The question is at which pressure the mean nearest-neighbour distance of Ti (hcp) reaches 2.8505 Å, to within 0.0020 Å. We answer it by calculation with r2SCAN in the unnamed code. It is worth stating the constraint explicitly: the only settings available for runs are 0, 1.5, 3 and 4.5 GPa.

At 0 GPa, the starting point, the result is 2.8729 Å. The value so far is too high. Since pressure usually brings the atoms closer together, the next setting should lie on the side this indicates, and so we take 1.5 GPa, which gives 2.8608 Å.

From a linear estimate based on the last two runs, the target should lie near 2.8 GPa. The run at 3 GPa, as close as the settings allow, gives 2.8491 Å. The result is close enough to the target of 2.8505 Å, and no further runs are needed.